**Finding the biaxial strain in the (0001) plane that gives Mo2Se3S (P3m1) a chosen volume per atom**

The biaxial strain in the (0001) plane is adjusted until the volume per atom of Mo2Se3S (P3m1) lies within 0.050 Å³ of 19.049 Å³. Each run uses PBE+D3(BJ) as implemented in GPAW. The calculations are available only at the following settings: -1.5, -0.75, 0, +0.75 and +1.5 %.

The initial setting is -0.75 %. It gives 18.793 Å³.

The value obtained so far was too low. It is known that stretching a crystal usually gives it more volume. The next run therefore used 0 %, on the side this points to. It gave 19.031 Å³. The target of 19.049 Å³ is met at 0 %, where the result is 19.031 Å³.